## A search by longitudinal speed of sound among crystals that contain indium

Search among 9 crystals that contain indium for a longitudinal speed of sound of 7.601 km/s, within 0.090 km/s. Each longitudinal speed of sound is calculated separately, with PET-OMat-S in UPET. The mean atomic mass of each candidate is already known:

| candidate | structure | mean atomic mass (u) |
|---|---|---|
| ScAl2InN4 | P-42m | 34 |
| Al2InBAs4 | P3m1 | 60 |
| Al3GaIn4N8 | Cm | 45 |
| VIn3O6 | R3 | 49 |
| InCo2Ni | I4/mmm | 73 |
| In2B2SbP3 | Fmm2 | 58 |
| Al3Ga2InAs5P | Cm | 62 |
| InCu4Bi | F-43m | 96 |
| In8AsN7 | R3 | 68 |

Earlier data on crystals that contain indium help here. Those with a higher mean atomic mass tend to have a lower longitudinal speed of sound. So the mean atomic mass points to the next candidate.

First candidate: Al3GaIn4N8, giving 6.651 km/s. The value falls short. The choice moves to a lower mean atomic mass: ScAl2InN4, at 34 u. It gives 7.622 km/s. This is the crystal that was sought.